The pressure is varied until the density of SiC (zinc blende), calculated with PBE in Quantum ESPRESSO, lies within 0.006 g/cm³ of 3.213 g/cm³. Calculations are available only at 0, 3, 6 and 9 GPa.

The search starts at 0 GPa, which gives 3.173 g/cm³. 3 GPa comes next and gives 3.216 g/cm³. It was chosen because the value so far is too low and pressure raises the density. That is close enough to 3.213 g/cm³. The search needed two runs in all.